Which strain along [1-100] under uniaxial stress brings the density of Re (hcp) to 21.13 g/cm³, within 0.01 g/cm³? Calculations with EAM, carried out in LAMMPS, settle this. The settings open to calculation are -1.6, -0.8, 0, +0.8 and +1.6 %.

Starting at +0.8 %, we obtain 20.96 g/cm³. The value so far is too low. It is known that stretching a crystal usually lowers its density. The next setting is therefore 0 %, on the side this points to. It gives 21.02 g/cm³.

A straight line through the last two runs reaches the target at about -1.47 %. The nearest available setting is -1.6 %, and it gives 21.15 g/cm³. The target is enclosed by the runs at -1.6 % and 0 %. At -0.8 %, inside that range, the value is 21.09 g/cm³. The search therefore finds no suitable setting. The target of 21.13 g/cm³ lies between the results of the adjacent settings -1.6 % and -0.8 %. Both lie outside the tolerance. The closer one is -1.6 %, which yields 21.15 g/cm³. Interpolating linearly between the two gives about -1.33 %.